Finding the thickness of a film with (10-10) faces that gives Li5Al4 (P-3m1) a chosen density of states near the Fermi level

We want to find the thickness of a film with (10-10) faces at which Li5Al4 (P-3m1) has a density of states near the Fermi level of 0.441 states/eV per atom, give or take 0.008 states/eV per atom. To get there we run PBEsol calculations in VASP. The settings we can run are 3.8, 7.7, 11.5 and 15.4 Å, and those are the only ones available to us.

A first run at 11.5 Å gives 0.294 states/eV per atom.

That is too low, and from one run we can't tell which way to go. So we try 15.4 Å as well, which gives 0.272 states/eV per atom.

We moved away from the target there. So the next run is on the other side, at 3.8 Å, and gives 0.441 states/eV per atom.

That is within the tolerance of the target, so the search ends here.